Question: which of the 16 crystals that contain strontium has a band gap of 3.216 eV, within 0.100 eV? I calculate the band gap with LDA in GPAW, one candidate at a time. From earlier calculations I already have the formation energy of each candidate:

```
candidate            formation energy (eV/atom)
SrHfMn2Ga10 (Pmmm)                       −0.239
SrZnAsF (P4/nmm)                         −2.005
SrPtGe3 (I4mm)                           −0.691
Sr6SnPbO2 (P4/mmm)                       −1.691
BaSrTi2O6 (Fm-3m)                        −3.500
SrCaO2 (R-3m)                            −3.168
Sr2ZrSnS2O4 (I4/m)                       −2.484
SrRh2P2 (I4/mmm)                         −0.995
SrCa3Zn2W2O12 (P1)                       −2.832
BaSrZr2O6 (P4/mmm)                       −3.664
BaSrTe2O6 (Pm)                           −2.239
Sr3ZrHf2O9 (P4/mmm)                      −3.666
SrCd2Ge2 (I4/mmm)                        −0.357
SrHfGa10Fe2 (Pmmm)                       −0.329
Ba2SrTi3O9 (P-3m1)                       −3.494
SrZr2PbO6 (Pmm2)                         −3.232
```

I go by a trend from earlier results for crystals that contain strontium: the ones with a higher formation energy mostly have a smaller band gap.

1. The first crystal I calculate is BaSrTi2O6, with a band gap of 1.815 eV.
2. Since the value is too low, I pick Sr3ZrHf2O9, whose formation energy is lower at −3.666 eV/atom. Result: 3.471 eV.
3. Since the value is too high, I pick BaSrZr2O6, whose formation energy is higher at −3.664 eV/atom. Result: 3.243 eV.

It matches 3.216 eV within the tolerance, so this is the crystal I wanted.